One candidate at a time, LDA runs in CP2K look for a crystal among 10 crystals that contain scandium with a band gap of 1.5 eV, within 0.1 eV. The mean nearest-neighbour distance of every candidate is known from earlier calculations and listed below.

```
candidate	structure	mean nearest-neighbour distance (Å)
NaScSe2	R-3m	2.74
ScGaTe3	P3m1	2.72
Sc2AlP3	P-6m2	2.58
ScAlN2	Cmmm	1.92
Sc2Al6Ga3InP12	P1	2.36
Sc2TeSe	P3m1	2.74
YScV2O8	I-4	1.80
ScAlP2	P3m1	2.39
LaMgScO4	I4mm	1.96
YScAlN3	I4mm	2.04
```

The choice is guided by earlier results for crystals that contain scandium: a larger mean nearest-neighbour distance has mostly come with a smaller band gap. ScAlN2 comes first. Its band gap is 2.4 eV. The result is too high. Next comes Sc2Al6Ga3InP12, whose mean nearest-neighbour distance is larger (2.36 Å). It gives 1.5 eV. This crystal fits the target, so the search stops here.